NiPd (R-3m): finding the thickness of a film with (10-10) faces that gives a chosen density of states near the Fermi level

We want to find the thickness of a film with (10-10) faces at which NiPd (R-3m) has a density of states near the Fermi level of 1.772 states/eV per atom, allowing a tolerance of 0.004 states/eV per atom. The calculations use LDA in VASP 6.6.1. We were able to run the calculations at 3.8, 4.6, 5.3 and 6.1 Å, and at no other settings.

At 5.3 Å, the starting point, the result is 1.764 states/eV per atom. That result is too low. To see which direction raises it, a second run is made at 3.8 Å, giving 1.895 states/eV per atom. The target is enclosed by the runs at 3.8 Å and 5.3 Å. A run at 4.6 Å, between these two, yields 1.773 states/eV per atom. This is within the tolerance of the target, so the search ends here.